**Setting the density of AuSn4 (Ccce) by variation of biaxial strain in the (001) plane**

The question addressed was at what biaxial strain in the (001) plane the density of AuSn4 (Ccce) would be 8.96 g/cm³, with a tolerance of 0.01 g/cm³. It was answered by a series of revTPSS calculations in VASP 6.6.1. No settings other than -0.5, 0, +0.5 and +1 % could be used for the runs.

Starting at -0.5 %, the calculation gave a value of 9.06 g/cm³.

The current value was too high, and because stretching a crystal usually lowers its density, the search turned to the side this implied. At +0.5 % the result was 8.96 g/cm³. The value was within the tolerance, so the search concluded after two runs.